## Which pressure puts the mean nearest-neighbour distance of TiAl3 (I4/mmm) where we want it

The question is at which pressure the mean nearest-neighbour distance of TiAl3 (I4/mmm) reaches 2.6582 Å, within 0.0040 Å. I answered it with rVV10 calculations in VASP. The choice is limited to 0, 3, 6 and 9 GPa, so any answer has to be one of those.

A first calculation at 0 GPa comes out at 2.7134 Å. The value so far is too high. Since pressure usually brings the atoms closer together, the next setting to try is 6 GPa, and that gives 2.6696 Å. The direction was right, but the change was too small. Going further, to 9 GPa, gives 2.6508 Å. No setting hits the target. The neighbouring settings 6 GPa and 9 GPa give results on either side of 2.6582 Å, but neither is within the tolerance. The closer one is 9 GPa, with 2.6508 Å. A straight line between the two results reaches 2.6582 Å at about 7.8 GPa.